## Screening crystals of space group P-6m2 that contain oxygen by density

Our target is a density of 5.260 g/cm³, within 0.100 g/cm³, among 10 crystals of space group P-6m2 that contain oxygen. The density is calculated one crystal at a time with SevenNet-0 in SevenNet 0.13.0.

Here are the candidates with their known mean atomic mass:

```
candidate,mean atomic mass (u)
Mg5HgO6,34.8
Al2GaInO6,33.5
BaSrO2,64.2
La2ScFeO6,47.5
Y2GaInO6,45.8
Sc2AlBiO6,42.2
KSrGeO3F,38.0
GaInBi2O6,69.8
Lu2GaInO6,63.0
La4Sb2O3,94.1
```

The choice is guided by earlier results for crystals of space group P-6m2 that contain oxygen, in which those with a higher mean atomic mass mostly have a higher density.

The first candidate, BaSrO2, comes out at 5.430 g/cm³.

Too high, so we move to a lower mean atomic mass and try La2ScFeO6 (47.5 u), which gives 5.265 g/cm³.

This is the crystal we were looking for, found after two runs.